This part of the report searches for the share of Si replaced by Ge that gives W2MoSi6 (C222) a mean nearest-neighbour distance of 2.5896 Å, within 0.0080 Å, based on calculations with PBEsol in SIESTA. Only the settings 0, 16.7, 50, 83.3 and 100 % were available for the runs.

A first run was made at 50 % and gave 2.6060 Å.
This value is higher than the target, and to find out which way to go a second run was made at 83.3 %, which gives 2.6156 Å.
The last step went in the wrong direction, so the next run was made on the other side at 16.7 %, which gives 2.5664 Å.
Neither 16.7 % nor 50 % meets the tolerance, although the target of 2.5896 Å lies between their results and the two settings are neighbours. The closest result is 2.6060 Å, from 50 %. Drawing a straight line between both results gives about 36 % for the target.